At which biaxial strain in the (100) plane does the density of Co2PtIr (I-4m2) reach 15.994 g/cm³, within 0.005 g/cm³? We answer this with SevenNet-0 calculations in SevenNet 0.13.0. Only the settings -1, -0.5, 0, +0.5 and +1 % can be used.

At 0 %, the first run gives 16.046 g/cm³.

The last result is too high, and stretching a crystal usually lowers its density. The next setting is +0.5 %. It yields 16.021 g/cm³.

From a straight line through the last two points, the target lies at about +1.04 %. The run at +1 % gives 15.994 g/cm³.

That is close enough to 15.994 g/cm³. No further runs are needed.

Runs, in the order they were made:

```
strain (%)  density (g/cm³)
0                    16.046
0.5                  16.021
1                    15.994
```